**Searching crystals that contain carbon for a given density**

The task is to find a crystal with a density of 12.253 g/cm³, within 0.400 g/cm³, among 16 crystals that contain carbon. Each candidate is calculated separately with PBEsol in VASP. The candidates and their known mean atomic masses appear in the table.

| candidate | structure | mean atomic mass (u) |
|---|---|---|
| TaNbMoC2 | R3m | 78.8 |
| CaH2Se3CCl | C2/m | 40.8 |
| Ga2CO | P-6m2 | 41.9 |
| CrC | WC type | 32.0 |
| Si3GeSnC3 | Cm | 39.0 |
| Nb3VC2N2 | R3m | 47.7 |
| HfTa3NbC5 | Cm | 87.4 |
| Si8Ge3C5 | Pm | 31.4 |
| Ca6As2TeC | P4/mmm | 53.0 |
| ZrW4C5 | P-6m2 | 88.7 |
| NbSi5Ge3C3 | P3m1 | 40.6 |
| Hf2TiC3 | Immm | 73.5 |
| Ti4AlCdC2 | P-6m2 | 44.4 |
| HfSi3CN3 | P4mm | 39.6 |
| TaV4C5 | I4/mmm | 44.5 |
| Si7Ge3PbC5 | Pm | 42.6 |

Among crystals that contain carbon, a higher mean atomic mass has mostly gone with a higher density in earlier results. The search uses this to choose among the candidates.

A first calculation for Nb3VC2N2 gives a density of 7.732 g/cm³. The result falls short of the target. We therefore turn to Hf2TiC3, whose mean atomic mass of 73.5 u is higher. Its value is 10.611 g/cm³. Through the two latest results we draw a straight line, which meets the target near a mean atomic mass of 88.2 u. We take ZrW4C5, with 88.7 u, and obtain 13.673 g/cm³. A straight line through the last two results puts the target at a mean atomic mass of about 81.7 u. Among the remaining candidates, TaNbMoC2 comes nearest with 78.8 u, and it gives 10.753 g/cm³. By a linear estimate from the last two results, the target corresponds to a mean atomic mass near 83.9 u. The closest remaining candidate is HfTa3NbC5 (87.4 u), which yields 12.479 g/cm³. With this result the target is met within the tolerance. This crystal is the answer, and the search took five runs.